Target: a minimum direct gap of 0.984 eV for Ga6AsP5 (P3m1), within 0.020 eV. Variable: biaxial strain in the (0001) plane. Method: r2SCAN in VASP. The crystal structures were relaxed beforehand with a different method, PBE. Only the following settings are available: -1, 0, +1 and +2 %.

The first run is at +1 %. It gives 1.141 eV. Too high. A single run cannot tell which way to go. The next run is at -1 %: 1.436 eV. By a linear estimate the target lies near +2.1 %. The nearest setting available is +2 %. Result: 0.997 eV. The result is close enough to the target 0.984 eV. No further run is needed.